Which of 11 single layers has an in-plane Young's modulus of 109.0 N/m, within 4.0 N/m? In-plane Young's modulus is calculated for one candidate at a time with optB88-vdW in CP2K.

The mean nearest-neighbour distance of each candidate is known from earlier calculations:

| candidate | mean nearest-neighbour distance (Å) |
|---|---|
| ZnAlGaP2I2 | 2.42 |
| Sb2S3 | 2.76 |
| Sb2Se3 | 2.88 |
| HfO2 | 2.09 |
| SnO2 | 2.13 |
| IrO2 | 2.03 |
| Sb2Te3 | 3.09 |
| PbSe | 2.84 |
| PbI2 | 3.29 |
| GeSnS4 | 2.49 |
| CdSe | 2.60 |

Earlier results for single layers show that those with a larger mean nearest-neighbour distance mostly have a lower in-plane Young's modulus. This guides the choice of candidates.

1. The first candidate is PbI2. Its in-plane Young's modulus is 14.2 N/m.
2. The result falls short of the target. The next choice, GeSnS4, has a smaller mean nearest-neighbour distance of 2.49 Å and gives 71.4 N/m.
3. Since the value is below the target, SnO2 is chosen for its smaller mean nearest-neighbour distance (2.13 Å). Result: 109.6 N/m.

This crystal is the one that was looked for.